# Thickness of a film with (001) faces as a control parameter for the density of states near the Fermi level of NiCu (C2/m)

At which thickness of a film with (001) faces does the density of states near the Fermi level of NiCu (C2/m) reach 1.237 states/eV per atom, within 0.020 states/eV per atom? This section answers the question with PBEsol calculations in VASP. Calculations are available only at 3.8, 7.7, 11.5 and 15.4 Å.

Beginning at 3.8 Å, the calculation returns 1.793 states/eV per atom. A value that is too high at the extreme setting of the range leaves only one direction open. The search continued with 7.7 Å and obtained 1.229 states/eV per atom. This satisfies the tolerance around the target 1.237 states/eV per atom, and the search concludes after two runs.